The question is which pressure gives GaAlAs2 (P3m1) a minimum direct gap of 0.90 eV, to within 0.01 eV. I answered it with PBE calculations in VASP 6.6.1. Runs are only available at 0, 0.5, 1, 1.5 and 2 GPa.

I started at 0 GPa and got 0.76 eV. The value from the first run, at the edge of the available settings, is too low. That leaves one direction only, and 1 GPa gives 0.86 eV. The last two runs, joined by a straight line, put the target near 1.40 GPa. The closest available, 1.5 GPa, gives 0.90 eV. This is within the tolerance, and the search is done.